Matching a required electron affinity within a set of films with (001) faces

The aim is to identify, among 14 films with (001) faces, a crystal whose electron affinity is 0.91 eV to within 0.10 eV. Candidates are calculated one after another with LDA using Quantum ESPRESSO 7.5. Each candidate's band gap has already been calculated. The values are given in the table below.

| candidate | crystal structure | film | band gap (eV) |
|---|---|---|---|
| AlGaInN3(001) | P2_1 | 9.8 Å | 1.67 |
| LaYO3(001) | C2/m | 22.9 Å | 3.60 |
| Ti3S2O4(001) | – | 9 Å, S at the surface | 0.47 |
| WPbO4(001) | I4_1/a | 5.8 Å | 2.53 |
| Al2O3(001) | C2/m | 21.7 Å | 3.01 |
| MgTi2O5(001) | Cmcm | 14.8 Å | 2.28 |
| MgCdO2(001) | – | 8 Å, Cd at the surface | 0.17 |
| MgO(001) | rock salt | 6.2 Å | 3.63 |
| FeS2(001) | – | 8 Å, S at the surface | 0.41 |
| RbAgF2(001) | – | 11 Å, Ag at the surface | 1.65 |
| ZrSO(001) | P2_13 | 11.3 Å | 1.83 |
| RbF(001) | – | 11 Å, Rb at the surface | 5.16 |
| CaMoO4(001) | I4_1/a | 8.3 Å | 3.37 |
| Sc2AlN3(001) | Cmcm | 4.3 Å | 0.99 |

Among films with (001) faces, a larger band gap has mostly gone with a smaller electron affinity in earlier results, and the search uses this as a guide.

1. For ZrSO(001), the first crystal calculated, the electron affinity is 3.06 eV.
2. The value is above the target. Next comes a crystal with a larger band gap: MgO(001), at 3.63 eV. Its result is 1.90 eV.
3. To bring the result down, a crystal with a larger band gap is chosen, namely RbF(001) at 5.16 eV, and it yields 0.91 eV.

This value lies within the tolerance, which identifies the crystal sought. The search stops after three runs.